Maximum zone-centre phonon frequency without LO shift across crystals of two elements and the search for a target value

The question here is which of 11 crystals of two elements has a maximum zone-centre phonon frequency without LO shift of 239.8 cm⁻¹, within 8.0 cm⁻¹. The maximum zone-centre phonon frequency without LO shift is calculated with PET-OMat-S in UPET, one candidate at a time.

Earlier calculations give the volume per atom for every candidate, as follows:

| candidate | structure | volume per atom (Å³) |
|---|---|---|
| Mn3Co | P4/mmm | 11.902 |
| AlRu3 | Immm | 13.746 |
| HfBe12 | I4/mmm | 8.974 |
| Nb6W | Fmmm | 17.951 |
| ZrSi | Cmmm | 18.195 |
| Hf3Sn | Fm-3m | 21.627 |
| AgMo | P4/mmm | 16.354 |
| FeCo9 | Amm2 | 10.763 |
| CrSn2 | P6_222 | 20.268 |
| Cu3Ir | Cmmm | 12.944 |
| Cr5Ni | Cmmm | 11.478 |

The choice was guided by earlier results for crystals of two elements, where those with a larger volume per atom mostly had a lower maximum zone-centre phonon frequency without LO shift.

I started with Mn3Co, which gave 283.4 cm⁻¹.

The result lies above the target. The next candidate was Cu3Ir, with a larger volume per atom of 12.944 Å³, and it gave 243.5 cm⁻¹.

That matches the target of 239.8 cm⁻¹ within the tolerance, so this is the crystal I was looking for. It took two runs to find it.